Among 16 crystals that contain sulfur, which one reaches a minimum direct gap of 2.050 eV, within 0.090 eV? Candidates are calculated one by one with PBEsol in Quantum ESPRESSO 7.5.

Based on earlier calculations, the candidates have the following formation energy:

```json
[
  {"candidate": "Na2SrSnS4", "structure": "I-42m", "formation energy (eV/atom)": -1.1600},
  {"candidate": "Zn4TeS3", "structure": "Cm", "formation energy (eV/atom)": -0.6564},
  {"candidate": "Cd7Se2S5", "structure": "R3m", "formation energy (eV/atom)": -0.6017},
  {"candidate": "Pb7Se3S4", "structure": "R3m", "formation energy (eV/atom)": -0.5519},
  {"candidate": "Zn4TeSe2S", "structure": "Pm", "formation energy (eV/atom)": -0.5958},
  {"candidate": "Mg3TeSeS", "structure": "P3m1", "formation energy (eV/atom)": -1.1095},
  {"candidate": "Cd2SeS", "structure": "I2_12_12_1", "formation energy (eV/atom)": -0.5886},
  {"candidate": "Zn4Hg4Se3S5", "structure": "Cm", "formation energy (eV/atom)": -0.4460},
  {"candidate": "MgAu2SiSe3S", "structure": "Cm", "formation energy (eV/atom)": -0.3913},
  {"candidate": "Mg3Hg2SeS4", "structure": "R3m", "formation energy (eV/atom)": -0.8996},
  {"candidate": "CdSiCS", "structure": "P3m1", "formation energy (eV/atom)": 0.0493},
  {"candidate": "Ag2S", "structure": "Cmcm", "formation energy (eV/atom)": -0.0362},
  {"candidate": "Na2Be3S4", "structure": "P-6m2", "formation energy (eV/atom)": -0.9506},
  {"candidate": "Rb2S", "structure": "Pnma", "formation energy (eV/atom)": -1.0261},
  {"candidate": "Li3NbTe3S", "structure": "R3m", "formation energy (eV/atom)": -0.7357},
  {"candidate": "Zn2Cd3Se2S3", "structure": "Cm", "formation energy (eV/atom)": -0.6492}
]
```

The choice is guided by a trend seen in earlier results for crystals that contain sulfur: a higher formation energy mostly goes with a smaller minimum direct gap. For Cd2SeS, the first candidate, the calculation gives 0.673 eV. Since the result is below the target, I picked Na2SrSnS4, with a lower formation energy of -1.1600 eV/atom, and got 2.495 eV. A straight line through the last two results puts the target at a formation energy of about -1.0204 eV/atom. Of those left, Rb2S comes nearest (-1.0261 eV/atom), and it gives 2.050 eV. With that, the search is over, since this crystal meets the target within tolerance.